This search goes through 13 crystals that contain gallium for a band gap of 0.88 eV, within 0.08 eV. RPBE calculations in ABINIT treat one candidate at a time. The structures used here are PBEsol relaxations.

Known mean atomic mass of the candidates:

| candidate | structure | mean atomic mass (u) |
|---|---|---|
| Ga4As3P | Pm | 67 |
| InGaZnO4 | R3m | 45 |
| Y2Sc5GaN8 | P4/mmm | 37 |
| Ga3InN4 | P3m1 | 48 |
| AlGaIn2O6 | R3 | 42 |
| GaInP2 | P-4m2 | 62 |
| Ga2InAs3 | I-4m2 | 80 |
| GaInO3 | R3c | 47 |
| Ga4AsP3 | R3m | 56 |
| Y2Sc3GaN6 | P3m1 | 39 |
| Ga4Sb3As | R3m | 90 |
| Ga2InSb3 | I-4m2 | 103 |
| GaInSb2 | P-4m2 | 107 |

The choice is guided by earlier results for crystals that contain gallium: where the mean atomic mass is higher, the band gap is mostly smaller.

The first candidate is AlGaIn2O6, with a band gap of 2.36 eV.

Above the target. Ga4Sb3As has a higher mean atomic mass, 90 u, and gives 0.00 eV.

The last two results, joined by a straight line, reach the target at a mean atomic mass of about 72 u. Of those left, Ga4As3P (67 u) is closest. It gives 0.86 eV.

This crystal meets the target of 0.88 eV, and the search ends after three runs.